Which of 8 crystals of space group P-31m has a band gap of 1.78 eV, within 0.07 eV? To answer this, we calculated the band gap of the candidates one at a time, with HSE06+D3(BJ) in VASP 6.6.1. All calculations start from structures that had previously been relaxed with r2SCAN+D3(BJ).

The following table lists the candidates together with their mean atomic mass, known in advance.

| candidate | mean atomic mass (u) |
|---|---|
| Zr2PtS6 | 63.3 |
| HfNb2Te6 | 125.5 |
| Hf2NbTe6 | 135.1 |
| ZrHf2S6 | 71.2 |
| AlSnTe3 | 105.7 |
| AlGeTe3 | 96.5 |
| Zr2HfS6 | 61.5 |
| AlPbTe3 | 123.4 |

Within crystals of space group P-31m, earlier results show the mean atomic mass and the band gap moving in opposite directions for the most part, with a higher mean atomic mass mostly meaning a smaller band gap, and this informed the order of the search.

We began with AlSnTe3 and obtained a band gap of 1.03 eV. That was lower than wanted, so the search continued with ZrHf2S6, which has a lower mean atomic mass at 71.2 u. Its result was 1.77 eV. With this result the sought crystal had been found, and no further candidates were examined.